### Finding the biaxial strain in its plane at which TiSnSe2S2 (single layer) reaches a given mean nearest-neighbour distance

The question was which biaxial strain in its plane gave TiSnSe2S2 (single layer) a mean nearest-neighbour distance of 2.4837 Å, within 0.0007 Å. It was answered with calculations using LDA in VASP 6.6.1. The workflow allowed runs at -1, -0.5, 0, +0.5 and +1 % and at no other settings.

The search began at 0 %, which gave 2.4787 Å.

The run left the value too low. As stretching a crystal usually moves its atoms apart, the setting was moved to +0.5 %, and the result was 2.4823 Å.

Since the last step had not gone far enough, the next run went on to +1 %. It gave 2.4858 Å.

No setting satisfied the tolerance. The results for the neighbouring settings +0.5 % and +1 % enclosed the target of 2.4837 Å, and the closer one was for +0.5 %, at 2.4823 Å. A straight line through both results crossed the target at about +0.70 %.